Target: a volume per atom of 16.02 Å³ for ReW3 (Pm-3n), within 0.01 Å³. Setting: share of W replaced by Mo. Method: SevenNet-0 in SevenNet. Calculations are available only at 0, 33.3, 83.3 and 100 %.

The search begins at 83.3 %, with a result of 15.87 Å³. This falls short of the target. A single run gives no direction. At 33.3 %, the result is 16.02 Å³. This is within the tolerance of the target, so the search stops.